**Setting the mean nearest-neighbour distance of YSc2AlN4 (C2/m) by way of the biaxial strain in the (010) plane**

At which biaxial strain in the (010) plane does the mean nearest-neighbour distance of YSc2AlN4 (C2/m) reach 2.189 Å, within 0.001 Å? Calculations with r2SCAN in VASP should answer this. The choice is limited to -1, 0, +1 and +2 %. Settings in between can't be run.

We start at 0 % and get 2.198 Å. We are too high at the moment. Since stretching a crystal usually moves its atoms apart, −1 % is the sensible next step. It comes out at 2.189 Å. That is within the tolerance, so the search stops here.